The question is which of 8 point defects in crystals that contain zirconium reaches a gap between filled and empty levels of 1.86 eV within 0.07 eV. Calculations with r2SCAN in the unnamed code address one candidate at a time. For each candidate, the distance to the site's neighbours is already available from earlier calculations. Values are listed below.

| candidate | crystal structure | defect | mean distance to neighbours (Å) |
|---|---|---|---|
| ZrPI | – | 25% Te, sheet | 2.99 |
| Li2ZrTeO6 | R3 | Cu-doped, cell of 40 atoms | 1.97 |
| ZrO2 | I4_1/amd | P-doped, cell of 30 atoms | 2.52 |
| Zr3HfSe8 | – | Br-doped, sheet, cell of 36 atoms | 2.92 |
| MgZr2PbS6 | Pmm2 | Ta-doped, cell of 30 atoms | 2.42 |
| ZrSiO4 | I4_1/amd | Cr-doped, cell of 48 atoms | 1.74 |
| Zr3GeO8 | Cmmm | Sb-doped, cell of 48 atoms | 2.07 |
| BaSrZr2O6 | I-42m | Hf-doped, cell of 40 atoms | 2.09 |

Earlier results for point defects in crystals that contain zirconium show that those with a larger distance to the site's neighbours mostly have a smaller gap between filled and empty levels. This guides the choice of candidates. The first candidate is Sb-doped Zr3GeO8, with a gap between filled and empty levels of 0.00 eV. The value is too low. Cr-doped ZrSiO4, with a smaller distance to the site's neighbours of 1.74 Å, comes next and gives 1.82 eV. With a target of 1.86 eV, this crystal meets the criterion, and no further crystals are needed.